At what biaxial strain in the (0001) plane does LiHF2 (R-3m) have a mean nearest-neighbour distance of 1.370 Å, within 0.001 Å? This is determined by calculation, using PBE+D3(BJ) in Quantum ESPRESSO. Calculations can only be run at the following settings: -2, -1, 0, +1 and +2 %.

The first run, at -2 %, gives 1.358 Å. The result stands too low, and stretching a crystal usually moves its atoms apart. On that basis -1 % is chosen next and gives 1.361 Å. Drawing a straight line through the two most recent results puts the target near +2.0 %. At +2 %, the closest available setting, the result is 1.370 Å. That is close enough to the target, and the search stops at this point.

The table below lists each run in turn, from first to last.

```
strain (%)  mean nearest-neighbour distance (Å)
-2                                        1.358
-1                                        1.361
2                                         1.370
```